Using GPAW with r2SCAN+D3(BJ), the minimum direct gap was computed candidate by candidate to find which of 10 crystals of three elements comes to 5.2 eV within 0.2 eV. Prior to computing the properties, each structure was relaxed with PBEsol. For each candidate, the known mean atomic mass is given in the following table.

```
candidate,structure,mean atomic mass (u)
Ga5Sb4P,I-4,86.7
NaBCl4,Cmcm,29.3
AlGa4As5,Imm2,68.0
MgZnO2,P-4m2,30.4
Al2BAs3,Imm2,48.3
AlBP2,P3m1,24.9
SiGeO4,P2_1,27.5
GaInP2,P-4m2,61.6
CsLiGe2,Imm2,71.3
Ga3SbAs2,I-4m2,80.1
```

Since, for crystals of three elements, a higher mean atomic mass has mostly been found together with a smaller minimum direct gap, this trend served as a guide for the choice. First in line is Ga5Sb4P, yielding 0.8 eV. Since the value is below the target, the next choice is MgZnO2, whose mean atomic mass is lower at 30.4 u. The result is 2.5 eV. Since the value falls short, a candidate with a lower mean atomic mass comes next. That is SiGeO4 (27.5 u), which gives 5.2 eV. This crystal is therefore the one sought, and the search ends here.